We now ask which of 15 crystals that contain arsenic has an estimated Vickers hardness of 3.7 GPa, within 0.1 GPa. The estimated Vickers hardness is calculated with PET-OMat-S+D3(BJ) in UPET, one candidate at a time. Before starting, it helps to recall the bulk modulus of the candidates, known from earlier calculations:

```
candidate          bulk modulus (GPa)
Al3In2AsP4 (R3m)                   75
Al3In2SbAs4 (R3m)                  60
Al3As2P (P6_3mc)                   78
Ga3InSbAs3 (Cm)                    58
Al2InSbAs2 (Imm2)                  60
AlGaInSbAs2 (Pm)                   57
In5Sb2As3 (C2)                     49
Ga2AsP (P3m1)                      73
AlAs (Pa-3)                        71
AlGa4As3P2 (R3m)                   73
InAs (wurtzite)                    53
Al2InAs2N (I-4m2)                  86
Ga5InAs6 (P3m1)                    63
Al4GaAs5 (Imm2)                    72
Al2In4SbAs5 (Cm)                   55
```

Among crystals that contain arsenic, a higher bulk modulus has mostly gone together with a higher estimated Vickers hardness in earlier results. This helps us decide which candidate to try next.

We begin with Al2In4SbAs5, which gives 3.9 GPa.

We are above the target, and a crystal with a lower bulk modulus comes next: InAs, at 53 GPa. Its result is 3.7 GPa.

This is close enough to the target, so we have found the crystal in question.